At what biaxial strain in the (0001) plane does the volume per atom of MgZnCdO3 (P3m1) come to 10.846 Å³, within 0.020 Å³? To answer this, we ran calculations with PET-OMat-S in UPET at a sequence of settings. Only the settings -3, -2, -1 and 0 % were available for runs, and no values between them have been computed.

Our starting point was 0 %, where the calculation gave 11.134 Å³.

The value obtained so far was too high, and since stretching a crystal usually gives it more volume, the search moved to −2 %, which gave 10.840 Å³. That is close enough to the target of 10.846 Å³, and no further runs were needed.